Using GPAW 26.7.0 and HSE06@PBE, we search for the pressure at which Mg2SeS (P3m1) reaches a minimum direct gap of 3.95 eV within 0.03 eV. The crystal structures used here had previously been relaxed with PBE. Calculations are available only at the following settings: 0, 1, 2 and 4 GPa.

The first run, at 0 GPa, gives 3.67 eV. Here the first result is too low, and it came from an extreme setting. That leaves settings on one side only. Taking 1 GPa next, we obtain 3.76 eV. Fitting a straight line to the last two results puts the target at roughly 3.1 GPa. Running at 4 GPa, the nearest setting, gives 4.01 eV. With the target between the values for 1 GPa and 4 GPa, we choose 2 GPa in between and find 3.85 eV. Between the neighbouring settings 2 GPa and 4 GPa lies the target, 3.95 eV, but neither result is within the tolerance. The search therefore ends without a match. The closest is 4 GPa, giving 4.01 eV. Interpolating in a straight line gives about 3.3 GPa.

Gathered in one place, the runs of this exercise are listed below in the sequence in which they were made.

```
pressure (GPa)	minimum direct gap (eV)
0	3.67
1	3.76
4	4.01
2	3.85
```